### Identification of a crystal with a specified minimum optical phonon frequency among crystals of space group P3m1

The objective was a minimum optical phonon frequency of 54.1 cm⁻¹, within 2.0 cm⁻¹, from one of 10 crystals of space group P3m1. Candidates were calculated one after another in UPET with PET-OMat-S. The bulk modulus of each candidate was already known from earlier calculations and is listed below.

```
candidate    bulk modulus (GPa)
AlCuIr                   168.79
TiTa3Co8                 202.65
AlIn2Sb2P                 44.92
CoPt2Mo3Si3              178.22
Fe6Si3SnPb2              108.84
GaBN2                    227.77
Zn3Hg3SeS5                55.04
Pt2Ir2SiGe               186.78
NiPd2PtSi2               152.59
La2MgAu2Sn                56.39
```

The candidates were ordered using a trend found in earlier results for crystals of space group P3m1: those with a higher bulk modulus mostly had a higher minimum optical phonon frequency.

The initial candidate, NiPd2PtSi2, yielded a minimum optical phonon frequency of 92.5 cm⁻¹. Too high. The next candidate, Fe6Si3SnPb2, had a lower bulk modulus (108.84 GPa) and gave 54.3 cm⁻¹. This crystal fulfilled the target, 54.1 cm⁻¹, and the search ended after two runs.